For Hf2Ti5IrSi8 (Pm), the biaxial strain in the (010) plane is sought at which its density comes to 6.82 g/cm³, within 0.02 g/cm³, by means of PET-OMat-S calculations performed with UPET 0.3.1. Calculations are available only at 0, +1.2, +2.4 and +3.6 %, so the answer can be given only in terms of these settings.

A first calculation at 0 % gives a value of 6.86 g/cm³. It is established that stretching a crystal usually lowers its density. As the value found up to this point is too high, the search continued at +1.2 %, where the calculation gave 6.77 g/cm³. The search ends without a setting that meets the tolerance. The target of 6.82 g/cm³ lies between the results at the neighbouring settings 0 % and +1.2 %, yet neither comes close enough, the nearer being 0 % with 6.86 g/cm³. A straight line between the two results would reach the target at about +0.5 %.